**Searching crystals of space group P3m1 for a given mean nearest-neighbour distance**

Target: a mean nearest-neighbour distance of 2.1707 Å, within 0.0100 Å. Candidates: 13 crystals of space group P3m1. Method: r2SCAN in VASP 6.6.1, one calculation at a time. Known beforehand: the mean atomic mass of every candidate.

| candidate | mean atomic mass (u) |
|---|---|
| Zn5HgSe2S4 | 67.81 |
| MgZn5Se3S3 | 57.02 |
| Ti3Mo3C2N4 | 42.63 |
| ScCdCuO3 | 44.82 |
| Zn5PbS6 | 60.54 |
| TiNb2Mo3N6 | 50.46 |
| NbWSi2C4 | 47.62 |
| Si3Sn2C | 55.61 |
| TaNbCrMoC2 | 74.30 |
| Zn5SnTe6 | 100.93 |
| ZrAlWC | 78.51 |
| ScBSb2 | 74.82 |
| TaVCN | 64.48 |

The choice rests on earlier results for crystals of space group P3m1. In these, the mean atomic mass and the mean nearest-neighbour distance mostly rise together.

The first candidate is NbWSi2C4. Its mean nearest-neighbour distance comes out at 1.9392 Å. The value falls short. The choice moves to a higher mean atomic mass: Zn5HgSe2S4, at 67.81 u. It gives 2.3669 Å. From the last two results, a straight line gives a mean atomic mass of about 58.55 u. The candidate MgZn5Se3S3, at 57.02 u, is nearest. It gives 2.3736 Å. The result for MgZn5Se3S3 moved away from the target. This goes against the rule of thumb. So the mean atomic mass is not all that counts. The search goes on. Since the result is too high, the next candidate has a lower mean atomic mass. This is TiNb2Mo3N6, with 50.46 u. Its result: 2.1739 Å. That is close enough to 2.1707 Å. This crystal is the answer.